**Exercise: matching a band gap within a set of crystals that contain tin**

Using FLEUR and LDA, the band gap of 14 crystals that contain tin is calculated candidate by candidate until one reaches 1.240 eV within 0.070 eV. These values were computed on structures relaxed beforehand with HSE06.

The table gives the known mean atomic mass of the candidates.

```
candidate         structure  mean atomic mass (u)
SnS                    Cmcm                  75.4
ZnAg2SnS4               I-4                  66.0
SrSnO3     cubic perovskite                  50.9
CdSnO3                  R3c                  55.8
SrSnO3                 Imma                  50.9
Sr2TiSnO6             Fm-3m                  43.8
SiSn                 P6_3mc                  73.4
GeSnC2                P-4m2                  53.8
Ca6SiSnO2             Fm-3m                  41.9
ZnSnO3                  R3c                  46.4
Zn2GeSnO6                R3                  41.8
SnO2                  Fd-3m                  50.2
CeSnO4                 R-3m                  53.8
Sn4TeSeS6               R3m                  72.8
```

Among crystals that contain tin, earlier results show that the band gap is mostly smaller where the mean atomic mass is higher. This rule guides the search.

A first calculation on ZnAg2SnS4 returns 0.388 eV. To bring the value up, the next candidate has a lower mean atomic mass: CdSnO3 (55.8 u). It returns 0.795 eV. By a straight line through the two latest results, the target lies near a mean atomic mass of 44.6 u. Trying Sr2TiSnO6 (43.8 u) gives 3.125 eV. To bring the value down, GeSnC2 is calculated (mean atomic mass 53.8 u, higher): 1.276 eV. This is the crystal we were looking for, so the search ends.